At which biaxial strain in the (001) plane does the band gap of Si2N2O (Cmc2_1) reach 5.28 eV, within 0.02 eV? Calculations with PBE+D3(BJ) in Quantum ESPRESSO 7.5 answer this. The geometry of each crystal comes from an earlier relaxation with PBEsol, which is a different method from the one used here. Only a discrete set of settings can be examined here, namely -4.5, -3, -1.5 and 0 %.

A first calculation at 0 % yields 5.05 eV.

Because the opening run used a setting at the end of the range and fell short, every remaining candidate lies on a single side of it. We take −3 % next and obtain 5.49 eV.

Drawing a straight line through the last two results, we expect the target at about −1.6 %. The closest setting we can use is −1.5 %. It gives 5.28 eV.

With 5.28 eV at −1.5 % the target is met, and the search ends after three runs.